The target is a Debye temperature of 501.4 K, with a tolerance of 10.0 K. There are 13 crystals of space group P3m1 to choose from. We calculate them one at a time, with SevenNet-0+D3(BJ) in SevenNet 0.13.0.

We already know the mean atomic mass of each candidate. They are shown in the table below.

| candidate | mean atomic mass (u) |
|---|---|
| AlGaSbAs | 73.35 |
| MgZnCd2S4 | 55.34 |
| Al3SbAs2 | 58.76 |
| AlGa3In2N6 | 45.82 |
| YSc3Al4In4N12 | 39.96 |
| MgZnCd2Se4 | 78.80 |
| AlGa3In2Sb6 | 99.70 |
| ScAlInN3 | 38.13 |
| MgZnCd2O4 | 47.31 |
| LaNdO3 | 66.23 |
| AlGa2InSbAs3 | 78.47 |
| Y3ScAl4In4N12 | 43.62 |
| MgHgTe2 | 120.02 |

The mean atomic mass is a good guide here. For crystals of space group P3m1, earlier results show that a higher mean atomic mass mostly means a lower Debye temperature. We choose candidates with this in mind.

The first candidate is LaNdO3. Its Debye temperature comes out as 300.6 K. The value lies below the target. The next candidate should have a lower mean atomic mass. ScAlInN3 has 38.13 u, and it gives 574.3 K. By a straight line through the last two points, the target lies near 45.61 u in mean atomic mass. AlGa3In2N6 (45.82 u) is nearest and gives 498.3 K. This crystal is the one we wanted. The search ends after three runs.